Search for the share of Si replaced by Sn at which Si (R-3) reaches a given density of states near the Fermi level

The search looks for the share of Si replaced by Sn that brings the density of states near the Fermi level of Si (R-3) to 0.264 states/eV per atom within 0.007 states/eV per atom, using LDA calculations in GPAW 26.7.0. All calculations use structures relaxed earlier with PBEsol. Only the settings 25, 50, 75 and 100 % are available for runs.

The search starts at 50 % with a result of 0.151 states/eV per atom.

The value is too low. With only one run the direction is unknown, so the next run probes 100 % and gives 0.263 states/eV per atom. The tolerance is met, which completes the search after two runs.